Finding the share of Mo replaced by W that gives MoS2 (single layer) the wanted electron affinity

The task is to find the share of Mo replaced by W that brings the electron affinity of MoS2 (single layer) to 4.161 eV, within 0.020 eV, using PBEsol in Quantum ESPRESSO. The runs available to us cover 0, 25, 50, 75 and 100 %, and nothing in between.

Our first run is at 50 %, and it returns 4.036 eV.

Too low, then. With a single point there's no telling which direction helps, so we try 0 % and get 4.150 eV.

Close enough to 4.161 eV, and the search ends after two runs.